We searched 9 crystals of four elements for a maximum zone-centre phonon frequency without LO shift of 1215.54 cm⁻¹ (within 20.00 cm⁻¹). The maximum zone-centre phonon frequency without LO shift of each candidate was computed in turn with PBE in Quantum ESPRESSO 7.5.

For reference, the table below lists the mean nearest-neighbour distance of each candidate, taken from earlier calculations.

| candidate | mean nearest-neighbour distance (Å) |
|---|---|
| CaMoPb2O6 (Fm-3m) | 2.162 |
| YScGaN3 (I4mm) | 2.146 |
| LaAgTeO (P3m1) | 2.477 |
| MgCd2MoO6 (I4/m) | 2.017 |
| RbYSeO (Pmm2) | 2.499 |
| NaMgBO3 (C2/c) | 1.693 |
| MgZn2CdS4 (P3m1) | 2.397 |
| AlInCu2O4 (C2/m) | 1.909 |
| Ti2SnPbO6 (P4mm) | 1.974 |

Earlier results for crystals of four elements show that those with a larger mean nearest-neighbour distance mostly have a lower maximum zone-centre phonon frequency without LO shift, and we use this to guide the choice among them. First in line is MgCd2MoO6. Its maximum zone-centre phonon frequency without LO shift is 810.66 cm⁻¹. Since the value is too low, the next candidate should have a smaller mean nearest-neighbour distance. We chose AlInCu2O4, with 1.909 Å, and found 670.99 cm⁻¹. The rule of thumb fails for AlInCu2O4, whose result moved away from the target. The mean nearest-neighbour distance is clearly not all that counts, but we keep going. Since the value is too low, the next candidate should have a smaller mean nearest-neighbour distance. We chose NaMgBO3, with 1.693 Å, and found 1222.84 cm⁻¹. This is within the tolerance of the target value, so this crystal is the one we were looking for, found after three runs.